# Share of Te replaced by Se as a means to set the density of CdTe (zinc blende)

For CdTe (zinc blende), the density is to reach 5.83 g/cm³, within 0.01 g/cm³. The share of Te replaced by Se needed for this is found with PBEsol calculations in VASP 6.6.1. The available runs are limited to 0, 25, 50, 75 and 100 %.

The first run, at 75 %, gives 5.69 g/cm³. The result is too low, but one run cannot show which way to move. A second run at 50 % gives 5.75 g/cm³. A straight line through the last two points crosses the target at about 17 %. The run at 25 %, the nearest setting, gives 5.79 g/cm³. The last step went the right way, but not far enough. The next run is at 0 %, further on. It gives 5.82 g/cm³. This meets the target of 5.83 g/cm³ within the tolerance. The search is complete.